Here are 8 crystals that contain tellurium. We want one whose minimum direct gap comes to 1.87 eV, within 0.05 eV. Candidates are calculated one after another with GLLB-SC in GPAW 26.7.0. A separate method, HSE06, was used to relax the structures first. We already know the mean atomic mass of all candidates. Here it is:

```
candidate           mean atomic mass (u)
Ge2Bi2Te5 (Cm)                    133.47
ZnTe (wurtzite)                    96.49
Zn2GaCuTe4 (I-42m)                 96.80
SnPb5Te6 (C2/m)                   160.03
Mg3HgTe4 (P-43m)                   97.99
Mg3CdTe4 (P-43m)                   86.97
HgTe (P3_221)                     164.09
AgInTe2 (I-42d)                   119.47
```

The choice of candidates draws on a trend seen in crystals that contain tellurium. There, a higher mean atomic mass mostly goes with a smaller minimum direct gap. First up is SnPb5Te6, with a result of 1.05 eV. The result is too low. The next pick is Ge2Bi2Te5, with a lower mean atomic mass of 133.47 u. It returns 0.77 eV. The result for Ge2Bi2Te5 moved away from the target, against the rule of thumb. So the mean atomic mass is not all that counts. The search goes on. Since the value falls short of the target, the next candidate should have a lower mean atomic mass. I chose ZnTe (96.49 u) and obtained 1.89 eV. That makes this crystal the answer. It took three runs to find it.